The question is which of 11 crystals of space group Imm2 reaches a density of 1.9 g/cm³ within 0.2 g/cm³. Each candidate gets its own MACE-MPA-0 calculation in MACE.

The candidates and their mean atomic masses, which are already known:

```
candidate,mean atomic mass (u)
CrW2CN2,77
Zr2VCN2,46
Ag3Sn,111
VCrP2,41
Ge2N2O,38
MnCrTe2,91
Ba2Si3,72
TiSi2SnC2,41
Si3Ge2O10,26
EuAlGa2Pt,103
Si2GeSnC2,45
```

I rely on a trend seen in earlier results for crystals of space group Imm2: those with a higher mean atomic mass mostly have a higher density. I start with Ag3Sn, which gives 9.3 g/cm³. Too high, so I move to a lower mean atomic mass and pick VCrP2 (41 u). The result is 5.4 g/cm³. The result is too high. Next is Si3Ge2O10, whose mean atomic mass is lower at 26 u, and it gives 1.9 g/cm³. I stopped here, since this crystal fits the target of 1.9 g/cm³.